The aim is to find a crystal among 16 crystals of space group F-43m whose longitudinal speed of sound is 4.931 km/s, accurate to 0.100 km/s. Candidates are run one at a time with PET-OMat-S in UPET 0.3.1. Below, each candidate is listed with its known mean atomic mass.

<table>
<tr><th>candidate</th><th>mean atomic mass (u)</th></tr>
<tr><td>ZrAg5</td><td>105</td></tr>
<tr><td>MgTi4CoO8</td><td>29</td></tr>
<tr><td>SrCaTaAlO6</td><td>43</td></tr>
<tr><td>ZnRhIrGe</td><td>108</td></tr>
<tr><td>ZrHfCo4</td><td>84</td></tr>
<tr><td>TiGeO4</td><td>31</td></tr>
<tr><td>TaMnAlRh</td><td>91</td></tr>
<tr><td>MoTeS</td><td>85</td></tr>
<tr><td>CaMgCo4S8</td><td>40</td></tr>
<tr><td>TiCuPbH6</td><td>36</td></tr>
<tr><td>Cr4CdCoO8</td><td>36</td></tr>
<tr><td>TiCu4W</td><td>81</td></tr>
<tr><td>BaSrMgReO6</td><td>53</td></tr>
<tr><td>LuAlNiRe</td><td>112</td></tr>
<tr><td>ErYCdHg</td><td>142</td></tr>
<tr><td>TiTaIrMo</td><td>129</td></tr>
</table>

Earlier results for crystals of space group F-43m show that those with a higher mean atomic mass mostly have a lower longitudinal speed of sound, which guides the choice.

For CaMgCo4S8, the first candidate, the calculated longitudinal speed of sound is 5.872 km/s.

Too high, then, so we look for a higher mean atomic mass and pick TiCu4W (81 u). The result is 4.897 km/s.

The result meets the target of 4.931 km/s, so this is the crystal we wanted.